# A crystal of required electron affinity, sought among films that contain phosphorus

Which of 10 films that contain phosphorus has an electron affinity of 4.9 eV, within 0.1 eV? The electron affinity is calculated for one candidate at a time with PBE in GPAW. Earlier calculations give the mean nearest-neighbour distance of every candidate, as set out in the following table.

```
candidate,crystal structure,film,mean nearest-neighbour distance (Å)
YPbPSe(110),P4/mmm,8.9 Å,2.850
BP(11-20),R-3m,9.7 Å,1.826
Al2InP3(11-20),P3m1,8.0 Å,2.385
In3As2P(11-20),P3m1,4.3 Å,2.570
YInP2(11-20),R-3m,4.0 Å,2.584
Al2InP2N(11-20),P3m1,5.6 Å,2.179
In2AsP(11-20),R3m,4.3 Å,2.546
Al6SbAs4P(010),Cm,18.4 Å,2.455
LiBeP(100),P4/nmm,5.4 Å,2.276
Tl2AsP(110),–,"9 Å, P at the surface",2.660
```

The choice is guided by earlier results for films that contain phosphorus, in which a larger mean nearest-neighbour distance is mostly accompanied by a smaller electron affinity.

For Al2InP2N(11-20), the first candidate, the electron affinity comes out at 4.5 eV.

With the result below the target, BP(11-20) follows, having a mean nearest-neighbour distance of 1.826 Å, which is smaller. Its result is 4.9 eV.

As the value meets the target of 4.9 eV within the tolerance, the search ends with this crystal.